Finding the biaxial strain in the (0001) plane that gives Al2O3 (R-3c) the wanted minimum direct gap

For Al2O3 (R-3c), I'm looking for the biaxial strain in the (0001) plane that gives a minimum direct gap of 7.9 eV ± 0.1 eV, using G0W0@PBE in VASP. Before these calculations, the structures had been relaxed with PBE. Calculations were possible at -2, -1, 0, +1 and +2 %, and at no other settings.

The first calculation, at -1 %, gives 8.8 eV. That's too high, and one run doesn't show which way to go, so the next is at -2 %. It gives 9.0 eV.

Wrong direction. Going to the other side, at 0 %, gives 8.5 eV. A linear estimate gives about +2.4 %. The closest available setting is +2 %, with 7.8 eV. Close enough to the target of 7.9 eV. Done after four runs.

The table below lists every run so far, oldest first.

| strain (%) | minimum direct gap (eV) |
|---|---|
| -1 | 8.8 |
| -2 | 9.0 |
| 0 | 8.5 |
| 2 | 7.8 |